Target band gap in films that contain cadmium

Search among 8 films that contain cadmium for a band gap of 2.51 eV (tolerance 0.04 eV). Each candidate run separately, PBE in VASP.

Earlier calculations give the following mean nearest-neighbour distance for the candidates.

\begin{tabular}{lrrr}
\hline
candidate & crystal structure & film & mean nearest-neighbour distance (Å) \\
\hline
CdPb3S4(11-20) & R-3m & 10.4 Å & 2.681 \\
ScInCdO4(11-20) & R3m & 3.5 Å & 2.067 \\
ZnCdSeS(11-20) & R3m & 6.1 Å & 2.412 \\
Zn4CdTeS4(010) & R3m & 4.0 Å & 2.326 \\
CdTe(110) & rock salt & 12.9 Å & 2.918 \\
CdHgAsI(11-20) & R3m & 9.2 Å & 2.620 \\
ZnCdTeSe(11-20) & P3m1 & 6.5 Å & 2.537 \\
CdSe(10-10) & wurtzite & 7.6 Å & 2.611 \\
\hline
\end{tabular}

Among films that contain cadmium, those with a larger mean nearest-neighbour distance have mostly had a smaller band gap in earlier results, so the search uses mean nearest-neighbour distance as a guide.

Start with ZnCdTeSe(11-20): 1.76 eV.

Below target, so smaller mean nearest-neighbour distance next: Zn4CdTeS4(010), mean nearest-neighbour distance 2.326 Å, gives 2.50 eV.

This is the crystal sought. Search closed.